The question here is what strain along [001] under uniaxial stress brings the volume per atom of Ag3Pd (I4/mmm) to 16.297 Å³, to within 0.008 Å³. Calculations with EAM in LAMMPS answer it. The runs are limited to the following settings: -1.5, 0, +1.5 and +3 %.

First run at 0 %: 16.337 Å³. Stretching a crystal usually gives it more volume. Given that the value is too high, -1.5 % is the sensible next setting, and it gives 16.298 Å³. That meets the target of 16.297 Å³ within the tolerance. The search is finished.